Problem: 11 crystals of space group Pmmm that contain silicon are candidates for a density of 5.13 g/cm³, within 0.10 g/cm³. We calculate them one by one with PET-MAD-S 1.6 in UPET.

For each candidate, the mean atomic mass is given:

```
candidate    mean atomic mass (u)
ZrTaSiGe                    93.22
Ti3VSi4                     38.36
ZrHfNb2Si4                  70.98
Si2GeSnO8                   31.29
Ti3NbSi4                    43.61
Ti2Ta2Si3Ge                 76.81
HfTi2TaSi4                  70.94
TiTaSi2                     71.25
TiVSi2                      38.74
ZrTiV2Si4                   44.16
Ti3TaSi4                    54.61
```

Guide: in earlier results for crystals of space group Pmmm that contain silicon, the density is mostly higher where the mean atomic mass is higher. First, ZrHfNb2Si4. Its density comes out as 6.98 g/cm³. Too high, so the next pick has a lower mean atomic mass: ZrTiV2Si4, 44.16 u, giving 5.08 g/cm³. This crystal meets the tolerance and ends the search.